Using PBEsol in the unnamed plane-wave code, we look for the biaxial strain in the (001) plane at which Mg2C3 (Pnnm) has a band gap of 1.72 eV, give or take 0.02 eV. Runs are limited to -3.6, -2.4, -1.2 and 0 %, and no other setting can be chosen.

The first run, at 0 %, gives 1.58 eV. With the first result too low and the first setting already at the edge of the range, there is only one direction left to search. Running -1.2 % next gives 1.71 eV. Since this is close enough to 1.72 eV, within the tolerance, no further runs are needed. The search took two runs in total.